At which strain along [001] under uniaxial stress does the mean nearest-neighbour distance of MoB (I4_1/amd) come to 2.093 Å, within 0.001 Å? This is determined below with PET-OMat-S in UPET. The settings considered here are restricted to 0, +1, +2 and +3 %.

Starting at 0 %, the calculation gives 2.096 Å. The first calculation used the setting at one end of the range and gave a value above the target. The search was accordingly restricted to the remaining side, where +1 % yielded 2.093 Å. The required setting is +1 %, for which 2.093 Å is found.